Searching among crystals that contain zinc for a chosen formation energy

We search 11 crystals that contain zinc for one with a formation energy of -0.4269 eV/atom, give or take 0.0800 eV/atom, running MACE-MPA-0 in MACE 0.3.16 for one candidate at a time.

Earlier calculations supply the mean nearest-neighbour distance of the candidates. They appear in the following table.

\begin{tabular}{lrr}
\hline
candidate & structure & mean nearest-neighbour distance (Å) \\
\hline
HfZnCu2Se4 & I-42m & 2.4687 \\
Zn2Cd3CuO6 & P3m1 & 2.0602 \\
ZnSnO3 & Pnma & 2.0446 \\
ZnPb2Se2S & I-4m2 & 2.6998 \\
ZnAlInO4 & R3m & 1.9710 \\
Zn8Ag3Au5 & Pm-3m & 2.7518 \\
Mn4Zn3Au & P4/mmm & 2.6528 \\
MgZn2O3 & Imm2 & 1.9915 \\
ZnAu2SnTe4 & I-42m & 2.7399 \\
ZnAlPd & half-Heusler & 2.5758 \\
Zn3Sb2P4 & P-43m & 2.5806 \\
\hline
\end{tabular}

Among crystals that contain zinc, a larger mean nearest-neighbour distance mostly goes with a higher formation energy, according to earlier results. The search uses this to pick candidates. The calculation for ZnSnO3, our first pick, gives -1.6416 eV/atom. We need a higher value and turn to ZnAlPd, with a larger mean nearest-neighbour distance of 2.5758 Å. It returns -0.4170 eV/atom. The result meets the target of -0.4269 eV/atom, so this crystal is the answer.